Our task is to find the biaxial strain in the (100) plane for which the band gap of In2SiGeO7 (Cm) comes to 2.495 eV, allowing a deviation of 0.004 eV. The calculations are done with PBEsol in Quantum ESPRESSO. Only a fixed set of settings is available for the runs, namely -1.6, -0.8, 0, +0.8 and +1.6 %.

At +1.6 %, the starting point, the calculation yields 2.399 eV.

With the starting setting at one extreme and its result too low, the remaining options all lay in one direction. Following that direction, 0 % was run next and gave 2.472 eV.

From a linear estimate based on the last two runs, about -0.50 % should reach the target. The closest setting available is -0.8 %, giving 2.494 eV.

The value is within the tolerance, which completes the search after three runs.